To find the biaxial strain in the (11-20) plane that gives Co3NiSi4 (R3) a volume per atom of 10.155 Å³ (within 0.030 Å³), we ran a series of LDA calculations in CP2K. Keep in mind that the calculations are available at -2, -1, 0, +1 and +2 % and at no other settings.

A first calculation at 0 % returns 10.395 Å³.

At this point the result is too high. It is known that stretching a crystal usually gives it more volume. Following that, the next run uses -1 %, and the value there is 10.270 Å³.

Drawing a straight line through the last two results, the target falls at about -1.9 %. The nearest setting we can use is -2 %. It gives 10.151 Å³.

This run, at -2 %, gives 10.151 Å³ and meets the target. We stop here after three runs.